**Finding the biaxial strain in the (0001) plane that gives TaNbC2 (P-6m2) the wanted volume per atom**

We looked for the biaxial strain in the (0001) plane at which the volume per atom of TaNbC2 (P-6m2) comes to 11.907 Å³, give or take 0.030 Å³. All runs were done with PET-MAD-S 1.6 in UPET. Keep in mind that results exist only at -1.5, -0.75, 0, +0.75 and +1.5 %.

At +0.75 %, the first result is 11.775 Å³.

So far the result is too low. We know that stretching a crystal usually gives it more volume, so the search moves to +1.5 %. That run gives 11.914 Å³.

That counts as a match for the target, and the search ends here after two runs.